Goal: a lattice parameter a of 6.7661 Å ± 0.0300 Å for Li2Se (antifluorite), by varying the share of Li replaced by Na. Calculations: PBEsol, GPAW. The search is restricted to the settings 0, 12.5, 50, 87.5 and 100 %.

At 87.5 %: 6.6876 Å. This is too low. To find the direction, a second run at 50 % gives 6.4312 Å. A straight line through the last two runs reaches the target near 99 %. The nearest available setting, 100 %, gives 6.7709 Å. This lies within the tolerance. Done after three runs.